This page records a search among 14 crystals of three elements for a bulk modulus of 12 GPa (tolerance 1 GPa). Each candidate was calculated individually with PBE+D3(BJ) as implemented in VASP 6.6.1.

For each candidate, the mean nearest-neighbour distance has already been calculated. These values are collected below.

| candidate | mean nearest-neighbour distance (Å) |
|---|---|
| Sc2Zn2S5 (P-3m1) | 2.4940 |
| TiTeSe (P3m1) | 2.6070 |
| WMo3S8 (Pmm2) | 2.4000 |
| Ga2SeS (P3m1) | 2.4081 |
| Ga2TeSe (R3m) | 2.5126 |
| Cd2AsI (P3m1) | 2.6835 |
| WTeS (P6_3mc) | 2.5227 |
| ZrAsBr (P3m1) | 2.6856 |
| ZrHfSe4 (P2/m) | 2.6696 |
| TaSeS (P6_3mc) | 2.5090 |
| WSeS (P6_3mc) | 2.4522 |
| Mo2TeSe3 (P-3m1) | 2.5627 |
| SnPbI6 (R3) | 2.9470 |
| BiSbS3 (R3m) | 2.7349 |

For crystals of three elements, earlier results indicate that the bulk modulus is mostly lower where the mean nearest-neighbour distance is larger. The choice of candidates follows this tendency. For Sc2Zn2S5, the first candidate, the calculated bulk modulus is 56 GPa. The next candidate is BiSbS3, selected for its larger mean nearest-neighbour distance of 2.7349 Å, since the previous value was too high. Its result is 38 GPa. The value lies above the target. SnPbI6, whose mean nearest-neighbour distance is larger at 2.9470 Å, is therefore calculated next and gives 12 GPa. Since the value is within the tolerance, this crystal is identified as the one sought, and no further candidates need to be examined.